Consider WSnO5 (Pm). Calculations with PBE in VASP are used to find the pressure at which its change in volume per atom equals -12.1 %, to within 0.4 %. In this exercise the calculations can be carried out only at the settings 5, 10, 15 and 20 GPa, so the answer must be chosen from among these values.

We begin at 20 GPa and obtain -14.1 %. With the first setting taken from one end of the range, the value it gives is too low, and so the search can only continue in one direction. Moving on to 15 GPa, we obtain -12.1 %. The result is within the tolerance of the target, so we stop here, having made two runs.